Selecting from films with (010) faces by ionisation energy

To find an ionisation energy of 5.82 eV within 0.06 eV among 14 films with (010) faces, candidates are calculated one at a time with r2SCAN in the unnamed code. Previously calculated band gaps of the candidates are given in the table below.

```
candidate          crystal structure                    film  band gap (eV)
AlGa2P3(010)                       –  12 Å, P at the surface           1.51
ZnHg2Te3(010)                   Imm2                  13.3 Å           0.92
LaSbO4(010)                     Pbcn                  19.4 Å           3.47
AlIn4Sb5(010)                     Cm                   9.1 Å           1.07
GaInAsP(010)                      Cm                   8.2 Å           1.76
Mg2SnS3(010)                    Immm                   5.5 Å           2.44
Cd2Hg3Te3Se2(010)                 Cm                   4.6 Å           1.78
In3Sb2As(010)                   Imm2                  20.7 Å           0.41
MgHgS2(010)                       Cm                   4.1 Å           2.54
Sc4AlInN6(010)                  C2/m                  14.0 Å           0.93
Al2In2PN3(010)                    Cm                   3.5 Å           2.33
GeSnSb2Te5(010)                   Cm                   6.2 Å           0.98
Al2GaIn3N6(010)                   Cm                  10.0 Å           1.08
YCN(010)                        C2/m                   3.7 Å           0.22
```

The choice uses the trend found earlier for films with (010) faces: a larger band gap mostly comes with a higher ionisation energy.

First, Al2GaIn3N6(010) is calculated, giving 5.28 eV.

A larger band gap should raise the result, so GaInAsP(010) (1.76 eV) is calculated next, giving 5.42 eV.

This is too low, so a crystal with a larger band gap follows: Al2In2PN3(010) (2.33 eV), which gives 5.87 eV.

This result is within tolerance of the target, so this is the crystal sought.